This memo records a search for the strain along [010] under uniaxial stress at which Mg3Zn2S5 (Immm) has a band gap of 2.24 eV, within 0.01 eV, using HSE06@PBE in GPAW. Before these calculations, all structures had been relaxed with PBEsol. The accessible settings are limited to -3, -2, -1 and 0 %.

Run 1 at 0 %: 2.32 eV. First run at an extreme setting: value too high. Remaining settings are all on one side. Next run: -1 %, result 2.30 eV.

Correct direction, insufficient step. Next: -3 %. Result: 2.18 eV. The last two runs, joined by a straight line, give an estimate of about -2.0 %. The next run is at -2 %, the nearest setting available, and gives 2.24 eV. The result meets the target of 2.24 eV within tolerance. The search ends after four runs.

All runs described above are listed below in the order in which they were made.

| strain (%) | band gap (eV) |
|---|---|
| 0 | 2.32 |
| -1 | 2.30 |
| -3 | 2.18 |
| -2 | 2.24 |